The task is set for NiPt (R-3m). At which biaxial strain in the (0001) plane does its Fermi velocity come to 3.23 ×10⁵ m/s, within 0.01 ×10⁵ m/s? Calculations with PBE in VASP 6.6.1 are used to answer this. The runs are limited to -1, 0, +1 and +2 %.

The search is started at 0 %. The result is 3.26 ×10⁵ m/s. This is too high. From one run, the direction is not known. So a second run is made at +2 %. It gives 3.13 ×10⁵ m/s. The results at 0 % and +2 % lie on either side of the target. A run at +1 %, between the two, gives 3.19 ×10⁵ m/s. The target of 3.23 ×10⁵ m/s is bracketed by 0 % and +1 %. These settings are neighbours, so nothing lies between them. Neither result is within the tolerance. 0 % gives the closest value, 3.26 ×10⁵ m/s. The estimate from a straight line between the two is about +0.4 %.